## A target mean nearest-neighbour distance among crystals of two elements

We search 10 crystals of two elements for a mean nearest-neighbour distance of 2.4283 Å. The tolerance is 0.0400 Å. Candidates are calculated one at a time with PBEsol in the unnamed code. Each candidate's mean atomic mass is known in advance, as follows:

```
candidate  structure  mean atomic mass (u)
Ta5V            Cmmm                 159.3
FePd            C2/m                  81.1
SnP3            R-3m                  52.9
EuB6           Pm-3m                  31.0
MnO2          rutile                  29.0
MoP           P4/nmm                  63.5
HfTi3           Imm2                  80.5
WMo2            C2/m                 125.2
Ta2F            Fmmm                 127.0
RuMo2      CdI2 type                  97.7
```

Among crystals of two elements, a higher mean atomic mass mostly goes with a larger mean nearest-neighbour distance. Earlier results show this. It guides which candidate to try next. We calculate SnP3 first. Its mean nearest-neighbour distance is 2.3415 Å. We are below the target. We pick a crystal with a higher mean atomic mass. That is MoP, with 63.5 u, and it gives 2.4432 Å. This is the crystal we wanted. No further candidates are needed.